## Picking out a crystal with the right elastic constant C11 from crystals that contain tellurium

Which of these 14 crystals that contain tellurium has an elastic constant C11 of 153.38 GPa, to within 4.00 GPa? To find out, we calculate the elastic constant C11 for one candidate at a time, using Stillinger-Weber in LAMMPS. Here are the candidates together with their volumes per atom, taken from earlier calculations.

```
candidate    structure  volume per atom (Å³)
Zn5CdTe5Se        P3m1                28.215
Cd8Te4SeS3        P3m1                29.529
Zn2TeS            P3m1                24.280
Hg2TeS            P3m1                29.006
Cd2Hg2Te3Se       P3m1                32.387
Cd4Te2SeS        P-42m                29.934
Zn5CdTe3S3        P3m1                24.747
Cd5HgTeSe5        P3m1                28.739
Zn3Te2S           P3m1                25.493
Cd2TeS            P3m1                29.129
Zn5CdTe3Se3       P3m1                26.272
Zn5Te2SeS2         R3m                23.933
CdHg2Te2S         P3m1                30.572
Hg6Te3SeS2        P31m                29.625
```

Earlier calculations on crystals that contain tellurium show a trend that guides our choice: crystals of this kind with a larger volume per atom mostly have a lower elastic constant C11.

1. First we take Zn3Te2S, for which the elastic constant C11 is 147.67 GPa.
2. Since the value is too low, a crystal with a smaller volume per atom is chosen next. This is Zn5CdTe3S3, with 24.747 Å³, and it gives 154.78 GPa.

This falls within the tolerance, so the search is complete after two runs, and this crystal is our answer.